The question was at which biaxial strain in the (0001) plane the density of states near the Fermi level of CoCu5Sn6 (R-3) reached 0.41 states/eV per atom, within 0.01 states/eV per atom. We answered it with RPBE calculations in GPAW. The geometries came from an earlier relaxation with PBE. The answer had to come from runs at -3, -1.5, 0, +1.5 and +3 %. Those were the only settings allowed.

At 0 %, the first run gave 0.46 states/eV per atom. The value lay above the target. One run could not tell us which way to move. At +3 %, we got 0.52 states/eV per atom. The linear estimate from the last two runs was about -2.5 %. The nearest setting we could use was -3 %. There the value was 0.41 states/eV per atom. The target was 0.41 states/eV per atom, and this result fell within the tolerance. The search ended.

The runs were as follows, in order.

\begin{tabular}{lr}
\hline
strain (\%) & DOS within 0.4 eV of the Fermi level (states/eV per atom) \\
\hline
0 & 0.46 \\
3 & 0.52 \\
-3 & 0.41 \\
\hline
\end{tabular}